### Searching crystals of the CsCl type for a wanted Debye temperature

Among 8 crystals of the CsCl type, we look for one whose Debye temperature comes to 475.46 K, with a tolerance of 10.00 K. We compute the Debye temperature candidate by candidate, using PW91 in VASP 6.6.1. The following table gives the mean atomic mass for each candidate, which is known before the search.

```
candidate	mean atomic mass (u)
GaRu	85.40
AlCo	42.96
HfRu	139.78
AlNi	42.84
TaNb	136.93
AlRu	64.03
FeRu	78.46
AlFe	41.41
```

For crystals of the CsCl type, earlier results link a higher mean atomic mass to a lower Debye temperature in most cases, and this guides the choice. The search opens with HfRu, which gives 342.18 K. This is below the target, so we pick a crystal with a lower mean atomic mass next: GaRu, with a mean atomic mass of 85.40 u. It gives 409.41 K. Because the result is too low, we move to a lower mean atomic mass and choose AlRu (64.03 u). Its result is 509.16 K. From a linear estimate based on the last two results, we expect the target near a mean atomic mass of 71.25 u. The nearest remaining candidate is FeRu, at 78.46 u, which yields 429.19 K. The search toward the target of 475.46 K ends without a match. Based on the results and the rule I follow, the mean atomic mass should lie between 64.03 u and 78.46 u, but none of the candidates I have not yet tried falls there. The closest value belongs to AlRu: 509.16 K.